# Screening crystals that contain calcium by band gap

We search 11 crystals that contain calcium for a band gap of 2.1 eV, within 0.1 eV. Each candidate is calculated in turn with vdW-DF-C09 in SIESTA 5.4.2. All structures had first been relaxed using r2SCAN. We already have the mean atomic mass for every candidate, as follows.

\begin{tabular}{lrr}
\hline
candidate & structure & mean atomic mass (u) \\
\hline
BaCaPd4P4 & I4/mmm & 72.7 \\
Ba2CaTi3O9 & P-3m1 & 40.2 \\
BaCaSn2O6 & P4/mmm & 51.1 \\
Ca2ScTaO6 & P4/mmm & 40.2 \\
SrCaRu2O6 & Imm2 & 42.6 \\
BaCaPd4Bi4 & I4/mmm & 143.9 \\
BaCaHf2O6 & Amm2 & 63.0 \\
CaSn2PbO6 & P4/mmm & 58.1 \\
BaCaPd4As4 & I4/mmm & 90.3 \\
BaCaTi2O6 & Amm2 & 36.9 \\
CaMgO2 & Pmmn & 24.1 \\
\hline
\end{tabular}

For crystals that contain calcium, a higher mean atomic mass mostly goes with a smaller band gap. The choice of candidate follows this.

We start with BaCaPd4As4, which gives 0.0 eV. The value is below the target, so we pick a lower mean atomic mass. SrCaRu2O6 has 42.6 u and gives 0.0 eV. The result falls short of the target. We move to CaMgO2, with a lower mean atomic mass of 24.1 u, and get 4.3 eV. A linear estimate from the last two results gives a mean atomic mass of about 33.6 u. The closest remaining candidate is BaCaTi2O6 (36.9 u), which gives 2.1 eV. This is the crystal sought. The search ends after four runs.